Searching point defects in crystals that contain arsenic for a given defect formation energy

Which of 11 point defects in crystals that contain arsenic has a defect formation energy of 4.0 eV, within 0.2 eV? Candidates are calculated one at a time, using PBE in GPAW. Known values of the maximum shift of a host atom, from earlier calculations, are as follows:

| candidate | crystal structure | defect | max. shift of a host atom (Å) |
|---|---|---|---|
| AlAs | zinc blende | Li interstitial, cell of 55 atoms | 0.1 |
| GaInSbAs | R3m | As-on-Sb antisite, cell of 28 atoms | 0.1 |
| Al3As2P | C222 | Li interstitial, cell of 25 atoms | 0.1 |
| Al4As3P | Pmm2 | P-on-Al antisite (next to 4 As), cell of 32 atoms | 0.1 |
| GaIn3As4 | P-43m | Ga vacancy, cell of 31 atoms | 0.3 |
| Al4AsP3 | R3m | P vacancy (site 1 of 3), cell of 31 atoms | 0.5 |
| Al5As4P | R3m | P interstitial, cell of 31 atoms | 1.1 |
| ZrCuSiAs | P4/nmm | Cu vacancy, cell of 31 atoms | 0.1 |
| AlGa4As5 | Cm | Ga vacancy (site 4 of 4), cell of 29 atoms | 0.3 |
| GaAlAs2 | P-4m2 | Al vacancy, cell of 31 atoms | 0.2 |
| AlGa3Bi2As2 | P3m1 | Al-on-Ga antisite (site 2 of 3), cell of 32 atoms | 0.0 |

The choice is guided by earlier results for point defects in crystals that contain arsenic. There, a larger maximum shift of a host atom usually means a higher defect formation energy. The opening candidate, the Al-on-Ga antisite in AlGa3Bi2As2, yields -0.1 eV. The result falls short of the target. So the search moves to a larger maximum shift of a host atom, picking the P vacancy in Al4AsP3 (0.5 Å). The result is 4.0 eV. This crystal fits the requirement. No further candidates are needed.